The question is at which biaxial strain in the (100) plane the mean nearest-neighbour distance of LaLuAl2O6 (Imm2) reaches 1.9730 Å, within 0.0009 Å. Calculations with MACE-MPA-0 in MACE are used to answer it. No settings other than -1.5, -1, -0.5 and 0 % could be computed in this series.

The initial run at 0 % returned 1.9904 Å. Since the value so far is too high and stretching a crystal usually moves its atoms apart, the search continued with −1 %. This run gave 1.9790 Å. The last two results, joined by a straight line, indicate roughly −1.53 %. At −1.5 %, the closest setting, the result was 1.9732 Å. This result falls within the accepted tolerance around the target of 1.9730 Å. No further setting was tested.